The task is to find, among 12 crystals that contain germanium, a crystal with an effective hole mass of 0.67 mₑ within 0.09 mₑ. We use rSCAN in VASP and treat the candidates one by one. A relaxation with r2SCAN precedes these calculations and fixes the crystal structures. Previous calculations provide the band gap of all candidates, and the following table summarizes them.

\begin{tabular}{lrr}
\hline
candidate & structure & band gap (eV) \\
\hline
SiGe5N8 & R-3m & 2.69 \\
Zr2SiGeO8 & I-4 & 4.65 \\
ZrSi2GeO8 & Cm & 4.38 \\
Si14GeSn & P-4m2 & 0.51 \\
ScGaSiGeO7 & P1 & 4.60 \\
SiGeAs2O & P2\_1 & 1.15 \\
ScGe2SbTe5 & Cm & 0.40 \\
Si2GeSnO8 & Pm & 3.09 \\
HfGeO4 & C2/m & 4.22 \\
Zr3GeO8 & Pmmm & 1.57 \\
Si4GeSn2PbO16 & Cm & 2.15 \\
SiGeP2O & P2\_1 & 1.49 \\
\hline
\end{tabular}

Earlier results for crystals that contain germanium show that those with a larger band gap mostly have a larger effective hole mass. This guides the choice of candidates.

We take HfGeO4 first and obtain an effective hole mass of 2.34 mₑ. Since the result exceeds the target, the next candidate has a smaller band gap. We take SiGeP2O (1.49 eV) and find 0.77 mₑ. Drawing a straight line through the two latest results, we expect the target at a band gap of roughly 1.32 eV. SiGeAs2O, with 1.15 eV, lies nearest among the rest. It yields 0.62 mₑ. This is the crystal the search looks for, and the search ends after three runs.